Goal: among 9 crystals of space group P1, one with an effective hole mass of 3.8 mₑ, within 0.2 mₑ. The effective hole mass is calculated per candidate with PBEsol in the unnamed plane-wave code. Earlier calculations give the band gap for every candidate. These values are collected in the following table.

```json
[
  {"candidate": "ScGa2InO6", "band gap (eV)": 2.166},
  {"candidate": "Cd2SiGeAs3P", "band gap (eV)": 0.437},
  {"candidate": "Sc3AlGa4O12", "band gap (eV)": 3.084},
  {"candidate": "In2Se2S", "band gap (eV)": 1.092},
  {"candidate": "Si8GeSn", "band gap (eV)": 0.444},
  {"candidate": "ZnBe2Cd3Te6", "band gap (eV)": 1.355},
  {"candidate": "Ta3VO10", "band gap (eV)": 2.039},
  {"candidate": "ZnBe2Cd3Se6", "band gap (eV)": 1.258},
  {"candidate": "ZnBe2Cd3S6", "band gap (eV)": 1.907}
]
```

Among crystals of space group P1, a larger band gap has mostly gone with a larger effective hole mass in earlier results. The search uses this to choose candidates.

1. We start with ScGa2InO6 and obtain an effective hole mass of 4.1 mₑ.
2. This is too high, so the next candidate has a smaller band gap: ZnBe2Cd3S6, with 1.907 eV. It gives 0.4 mₑ.
3. Drawing a straight line through the last two results gives a band gap of about 2.145 eV for the target. Next, then, is Ta3VO10 (2.039 eV), with 3.9 mₑ.

The result matches the target of 3.8 mₑ, so this is the crystal sought. The search ends after three runs.